In this example we ask which of 13 crystals that contain cadmium has an effective hole mass of 0.53 mₑ, within 0.06 mₑ. The effective hole mass is calculated for one candidate at a time, using PBE+D3(BJ) in GPAW. It should be mentioned that the crystal structures were taken from an earlier relaxation with PBEsol.

The table below lists the band gap of each candidate, as known from earlier calculations.

```
candidate,structure,band gap (eV)
Cd2SiGeN4,P2_1,1.409
CdCO3,R-3c,2.891
Zn6CdHgS8,P3m1,0.913
ZnCdC2O6,R-3,3.369
CdSe,wurtzite,0.652
MgZnCd2Te4,Cm,1.128
ZnCd3Se4,P3m1,0.672
CdGeH2O4,Pm,1.330
MgZn2CdS4,P3m1,1.713
Mg3CdTe4,Cm,1.835
Be2Cd2TeSe3,P3m1,1.189
Cd2SeS,P-4m2,0.802
MgZnCd2Se4,Amm2,1.092
```

To choose among the candidates, we can draw on earlier results for crystals that contain cadmium. In these, crystals with a larger band gap mostly have a larger effective hole mass. We begin with CdCO3. Its effective hole mass comes out as 1.65 mₑ. We are above the target, so we look for a smaller band gap. The choice falls on Cd2SiGeN4, with 1.409 eV, which gives 1.13 mₑ. The result lies above the target. We therefore turn to CdSe, which has a smaller band gap of 0.652 eV, and obtain 0.19 mₑ. If we draw a straight line through the last two results, we expect the target near a band gap of 0.926 eV. The closest remaining crystal is Zn6CdHgS8 (0.913 eV), which yields 0.48 mₑ. This crystal therefore meets the target of 0.53 mₑ, and the search is complete. It took four runs.